# Which strain along [001] under uniaxial stress gives WO3 (ReO3 type) the wanted density

Runs with rev-vdW-DF2 in CP2K were used to locate the strain along [001] under uniaxial stress at which the density of WO3 (ReO3 type) equals 6.976 g/cm³ to within 0.010 g/cm³. Only -2, -1, 0, +1 and +2 % are available as settings for the runs.

The first run is at -2 % and gives 7.135 g/cm³. So far the value is too high. The next setting follows from the fact that stretching a crystal usually lowers its density, which points to 0 %. Its result is 7.011 g/cm³. A linear estimate from the last two points puts the target near +0.6 %. The closest setting that can be run is +1 %, and it gives 6.950 g/cm³. There is no setting between 0 % and +1 %, and the target of 6.976 g/cm³ sits between their results without either being within the tolerance. The closest is +1 %, giving 6.950 g/cm³. A linear estimate for the target is about +0.6 %.